Finding the biaxial strain in the plane normal to [111] at which PbTe (rock salt) reaches a set pressure

The task is to find the biaxial strain in the plane normal to [111] at which PbTe (rock salt) has a pressure of 0.98 GPa, within 0.07 GPa. The runs use PBE in the unnamed plane-wave code. At settings other than -2.5, -2.08, -1.67, -0.83, +0.42, +0.83, +1.25, +1.67, +2.08 and +2.5 %, no runs are possible.

The first run, at +2.08 %, gives -0.75 GPa. Known from physics: stretching a crystal lowers the pressure in it. With the current value too low, the search moves to +1.67 % and obtains -0.61 GPa. Drawing a straight line through the last two results puts the target at about -2.99 %, so -2.5 % is run next and gives 1.01 GPa. Result: -2.5 %, where the value is 1.01 GPa. It took three runs to get there.